Calculations with PBEsol in VASP are used to find a strain along [100] under uniaxial stress for FeNiBi2 (Cmmm). At that setting, the density should equal 11.27 g/cm³ within 0.01 g/cm³. Runs are possible at -2.4, -1.2, 0, +1.2 and +2.4 %, and at no other setting.

The first run, at 0 %, gives 11.31 g/cm³. The current value is too high. We recall that stretching a crystal usually lowers its density. This points to +1.2 % as the next setting, and the calculation gives 11.27 g/cm³. The target of 11.27 g/cm³ is thus met. The search required two runs.